Target: a volume per atom of 11.91 Å³, within 0.50 Å³. Candidates: 17 crystals that contain titanium. Each is calculated in turn with PBEsol in VASP 6.6.1. For every candidate the mean atomic mass is known in advance:

| candidate | structure | mean atomic mass (u) |
|---|---|---|
| Ba2TiReO6 | Fm-3m | 60.5 |
| HfTiSe4 | Cmmm | 90.4 |
| Ti2NbC2N | I4mm | 37.8 |
| ScTi2AuO6 | Pmm2 | 43.4 |
| La2TiCoO6 | Fm-3m | 48.1 |
| KLaTiSnO6 | F-43m | 44.1 |
| TiNbN | P3m1 | 51.6 |
| Ti3VS6 | R-3 | 38.7 |
| HfTi3Se8 | Cmmm | 79.5 |
| LaTiGe | P4/nmm | 86.5 |
| Ti3NbN4 | R-3m | 36.6 |
| ZrTiO4 | I4_1md | 33.8 |
| MgTiH3 | Cmcm | 15.0 |
| TiPtRu2Si4 | Pm | 69.7 |
| Ba3HfTi2O9 | Cmm2 | 55.3 |
| Ti2CrC2N | I4mm | 31.0 |
| TiZnPd2 | P4/mmm | 81.5 |

Among crystals that contain titanium, a higher mean atomic mass has mostly gone with a larger volume per atom in earlier results. The choice follows this trend.

The search starts with HfTi3Se8, which gives 20.48 Å³. The result exceeds the target, so a crystal with a lower mean atomic mass follows. Ti2NbC2N, with 37.8 u, gives 10.13 Å³. The last two results, joined by a straight line, reach the target at a mean atomic mass of about 45.0 u. Of those left, KLaTiSnO6 (44.1 u) is closest. It gives 12.51 Å³. By a straight line through the two latest results, the target lies near a mean atomic mass of 42.5 u. ScTi2AuO6, at 43.4 u, is nearest and gives 11.85 Å³. That matches 11.91 Å³ within the tolerance. The search stops after four runs.